**Finding a crystal with a set effective hole mass among crystals that contain oxygen**

I searched 11 crystals that contain oxygen for one with an effective hole mass of 0.6 mₑ, allowing 0.1 mₑ either way. The effective hole mass of each candidate came from a separate PBE+D3(BJ) calculation in SIESTA 5.4.2. Before these calculations, the structures were relaxed with PBEsol, which is a different method from the one used for the values here. The table below lists the minimum direct gap for each candidate, as known from earlier calculations.

| candidate | structure | minimum direct gap (eV) |
|---|---|---|
| SiGe3O8 | C2/m | 2.048 |
| Na2GeO2 | P2_12_12_1 | 2.800 |
| InGaZnO4 | R3m | 1.353 |
| Al2O3 | C2/m | 4.873 |
| Mg2SiGeO6 | Cc | 3.755 |
| Mg2Zn2OF6 | Pmmn | 4.064 |
| MgZn2CdO4 | P3m1 | 0.508 |
| MgZn3O4 | P3m1 | 1.389 |
| CuAgO | Cmcm | 1.002 |
| Mg2Hg2OF6 | Pmmn | 2.148 |
| Mg3Zn5O8 | P3m1 | 1.395 |

Earlier results for crystals that contain oxygen show that those with a larger minimum direct gap mostly have a larger effective hole mass. That gives a sensible way to choose which candidate to try. I started with SiGe3O8, which gives 1.3 mₑ. The result is above the target. I therefore moved to a crystal with a smaller minimum direct gap, namely InGaZnO4 (1.353 eV), which gives 1.1 mₑ. Too high, so the next choice is a crystal whose minimum direct gap is smaller. That is CuAgO, at 1.002 eV, and it comes out at 0.9 mₑ. The value is too high. Going to a smaller minimum direct gap leads to MgZn2CdO4 at 0.508 eV, which gives 0.6 mₑ. This is close enough to the target of 0.6 mₑ, so the search ends here, after four runs.